Looking among crystals that contain indium for a given formation energy

I look among 14 crystals that contain indium for one with a formation energy of -1.003 eV/atom, to within 0.030 eV/atom. Each candidate is calculated in turn with PET-MAD-S 1.6+D3(BJ) in UPET.

From earlier calculations I already have the volume per atom of each candidate:

| candidate | structure | volume per atom (Å³) |
|---|---|---|
| Ga2InSbAs2 | P3m1 | 26.211 |
| InB7N8 | Cm | 11.589 |
| AlInCdS4 | R3m | 22.767 |
| In2SbAs | P-4m2 | 31.064 |
| In5As3P2 | Imm2 | 26.910 |
| Ga2In2SbAsP2 | Pm | 25.201 |
| ScAl2InN4 | R3m | 9.974 |
| Ga3InSb4 | P-43m | 29.910 |
| InSbTe2Se | Cm | 30.188 |
| Ga3InP4 | P-43m | 21.233 |
| InAlSb2 | R3m | 31.615 |
| GaInTe2 | R3m | 32.728 |
| Al2Ga2InAs5 | Cm | 23.506 |
| GaInSb2 | Cc | 31.389 |

I go by a trend from earlier results for crystals that contain indium: the ones with a larger volume per atom mostly also have a higher formation energy.

Run 1 is InAlSb2, giving -0.200 eV/atom. Since the value is too high, I pick InB7N8, whose volume per atom is smaller at 11.589 Å³. Result: -0.998 eV/atom. That is the one. I stop here.